Finding the biaxial strain in the (0001) plane that gives GaSe (P-6m2) a chosen volume per atom

The task is to find the biaxial strain in the (0001) plane at which GaSe (P-6m2) has a volume per atom of 23.96 Å³, to within 0.04 Å³. The calculations use r2SCAN+D3(BJ) in GPAW 26.7.0. Only the following settings are available for runs: -2.25, -1.5, -0.75 and 0 %.

The first run, at 0 %, gives 24.47 Å³. Our current result is too high. We know that stretching a crystal usually gives it more volume, and this tells us to move to −0.75 %. There the value is 24.22 Å³. Drawing a straight line through the last two results, we expect the target near −1.53 %. We run at −1.5 %, the closest setting available, and obtain 23.97 Å³. This result is close enough to the target of 23.96 Å³, and we stop here after three runs.

The following table gathers each run mentioned above, arranged in the order in which it was made.

<table>
<tr><th>strain (%)</th><th>volume per atom (Å³)</th></tr>
<tr><td>0</td><td>24.47</td></tr>
<tr><td>−0.75</td><td>24.22</td></tr>
<tr><td>−1.5</td><td>23.97</td></tr>
</table>